Search over biaxial strain in the (100) plane for a target strain normal to the plane in Pb8TeSe7 (C2/m)

The following runs, performed with MACE-MPA-0 in MACE, seek the biaxial strain in the (100) plane that brings the strain normal to the plane of Pb8TeSe7 (C2/m) to −0.988 %, with a tolerance of 0.200 %. Calculations are available only at the following settings: -2, -1, +1 and +2 %.

Starting at +2 %, the value obtained is −2.185 %. So far the result is too low. It is known that a crystal that is stretched in a plane usually gets thinner across it. The search therefore moves to +1 %, which yields −1.087 %. This lies within the tolerance around the target of −0.988 %, and the search ends after two runs.